Our aim is a lattice parameter c of 4.697 Å for BaNiO2 (Cmcm), within 0.004 Å. The setting to vary is the share of Ni replaced by Al, and each run is an r2SCAN+rVV10 calculation in the unnamed code. Runs can be done at 0, 6.25, 12.5 and 25 %, but not at any setting in between or beyond.

We start at 12.5 % and get 4.684 Å.

The value is below the target, but one run alone cannot tell us which way to move. A second run at 0 % gives 4.719 Å.

From a straight line through the two latest results, the target should be reached at about 7.9 %. Running at 6.25 %, the nearest option, gives 4.696 Å.

That is close enough to the target of 4.697 Å, so the search ends after three runs.

The following table gathers the runs above, listed in the sequence in which they were performed.

| share replaced (%) | c (Å) |
|---|---|
| 12.5 | 4.684 |
| 0 | 4.719 |
| 6.25 | 4.696 |